In this exercise, the band gap of 11 crystals that contain phosphorus is calculated one at a time with PBEsol+U in VASP until one comes within 0.070 eV of 1.313 eV. Known in advance is the mean atomic mass of each candidate, as listed here:

<table>
<tr><th>candidate</th><th>structure</th><th>mean atomic mass (u)</th></tr>
<tr><td>MgZnSiGeP4</td><td>I-4</td><td>39.29</td></tr>
<tr><td>Ba3CdP2O</td><td>P4/mmm</td><td>86.05</td></tr>
<tr><td>Zn2SiGeP4</td><td>I-4</td><td>44.42</td></tr>
<tr><td>FePI</td><td>Pmn2_1</td><td>71.24</td></tr>
<tr><td>LuZn3As2P</td><td>P-6m2</td><td>78.85</td></tr>
<tr><td>Ba3MgP2O</td><td>P4/mmm</td><td>73.46</td></tr>
<tr><td>ZnSnAsP</td><td>I2_12_12_1</td><td>72.50</td></tr>
<tr><td>Mg2SiGeP4</td><td>I-4</td><td>34.15</td></tr>
<tr><td>Zn2GaPN4</td><td>I-4</td><td>35.94</td></tr>
<tr><td>ZnAlPSe</td><td>R3m</td><td>50.58</td></tr>
<tr><td>ScNiP</td><td>half-Heusler</td><td>44.87</td></tr>
</table>

In earlier results for crystals that contain phosphorus, crystals with a higher mean atomic mass mostly show a smaller band gap. That is the rule used here to select candidates.

As a first candidate, LuZn3As2P gives 0.818 eV.

With the value below the target, FePI is chosen for its lower mean atomic mass of 71.24 u. It yields 0.689 eV.

Moving to FePI took the value away from the target. Since mean atomic mass does not tell the whole story, the search continues. With the value below the target, ScNiP is chosen for its lower mean atomic mass of 44.87 u. It yields 0.304 eV.

Contrary to the rule of thumb, the result for ScNiP lies further from the target, which shows that mean atomic mass is not all that matters. We carry on. Since the result is too low, we pick a crystal with a lower mean atomic mass, namely Mg2SiGeP4 (34.15 u), and get 1.288 eV.

Here the search ends, since this is the crystal we wanted.